Which strain along [010] under uniaxial stress gives WMo3N4 (P2/m) a density of 10.872 g/cm³, within 0.008 g/cm³? Runs with PET-MAD-S 1.6 in UPET settle it. Runs are possible only at the following settings: 0, +1, +2 and +3 %.

First run: +1 %, result 10.932 g/cm³.

The current value is too high. It is known that stretching a crystal usually lowers its density. This points to +3 %, and the run there gives 10.849 g/cm³.

The last two results, joined by a straight line, hit the target at about +2.4 %. A run at +2 %, the nearest setting, gives 10.890 g/cm³.

Neither neighbour is within the tolerance: +2 % and +3 % bracket 10.872 g/cm³ but both miss. Closest: +2 %, at 10.890 g/cm³. A straight line between the two gives roughly +2.4 %.